Which of these 11 crystals that contain gadolinium has an elastic constant C11 of 147.7 GPa, within 7.0 GPa? To find out, we calculate the elastic constant C11 candidate by candidate, with SevenNet-0 in SevenNet 0.13.0.

The table below summarizes the formation energy of each candidate, taken from earlier calculations.

```
candidate           formation energy (eV/atom)
Gd2GaAu2P (P-6m2)                        -0.90
Gd2GaAu2As (P-6m2)                       -0.92
Gd3ZnC (Pm-3m)                           -0.33
GdGaO3 (R3c)                             -2.67
SrGdCu10 (P6/mmm)                        -0.13
Gd2GaAu2Sb (P-6m2)                       -0.84
Gd2AuSb4 (P-4m2)                         -0.74
LaGdAs2O8 (I-4m2)                        -2.39
Gd2AuSn4 (P-4m2)                         -0.59
GdYN2 (P4/mmm)                           -1.66
GdLuO3 (P3m1)                            -3.55
```

The choice is guided by what earlier results show for crystals that contain gadolinium. Within this group, a higher formation energy mostly comes with a lower elastic constant C11. The first candidate is GdGaO3, and its elastic constant C11 comes out as 278.1 GPa. That lies above the target, so we look for a higher formation energy. The choice is Gd2AuSn4, whose formation energy is -0.59 eV/atom, and the result is 68.2 GPa. A linear estimate gives a formation energy of about -1.38 eV/atom. Among the remaining candidates, GdYN2 comes closest at -1.66 eV/atom. It gives 259.2 GPa. The last two results give a linear estimate. The target should lie at a formation energy of about -1.04 eV/atom. Among those left, Gd2GaAu2As is closest at -0.92 eV/atom. It yields 155.9 GPa. From a linear estimate based on the last two runs, the target should lie at a formation energy near -0.86 eV/atom. The closest candidate left is Gd2GaAu2Sb, with -0.84 eV/atom. Its result is 148.2 GPa. This is close enough to the target, so we have found the crystal in question.